**Pressure as a handle on the mean nearest-neighbour distance of Ti3SiC2 (P6_3/mmc)**

The task is to find the pressure that brings the mean nearest-neighbour distance of Ti3SiC2 (P6_3/mmc) to 2.1865 Å, within 0.0010 Å, using r2SCAN in the unnamed code. The runs available to us cover 0, 1.5, 3 and 6 GPa, and nothing in between.

At 0 GPa, the first calculation comes out at 2.2054 Å.

So far the result is too high. We know that pressure usually brings the atoms closer together. That points us to 1.5 GPa, which comes out at 2.2005 Å.

A linear estimate from the last two runs points to about 5.8 GPa. Taking the nearest available setting, 6 GPa, we get 2.1864 Å.

So we are within the tolerance of the target and can stop here.